The question here is which biaxial strain in the (11-20) plane sets the volume per atom of InBSbN (P3m1) to 17.794 Å³, within 0.030 Å³, and we answer it with PET-MAD-S 1.6 calculations in UPET. Only the settings -0.75, 0, +0.75 and +1.5 % are open to calculation.

A first calculation at 0 % gives 17.385 Å³.
So far the result is too low, and stretching a crystal usually gives it more volume. The search therefore continues with +1.5 % and obtains 17.778 Å³.
With this value inside the tolerance, no further run is needed.